BN (single layer): band gap against biaxial strain in its plane

Which biaxial strain in its plane gives BN (single layer) a band gap of 5.606 eV, within 0.004 eV? This is found by calculation, with HSE06@PBE in GPAW. Crystal structures were relaxed with PBEsol before these calculations. The choice is restricted to -1, 0, +1 and +2 %.

First run at 0 %: the result is 5.639 eV. The value is above the target. With only one run the direction is unclear, so +1 % is tried next, giving 5.668 eV.

On a linear estimate the target lies at about -1.1 %. The nearest setting that can be used is -1 %. It gives 5.605 eV. This lies close enough to the target of 5.606 eV, and the search stops after three runs.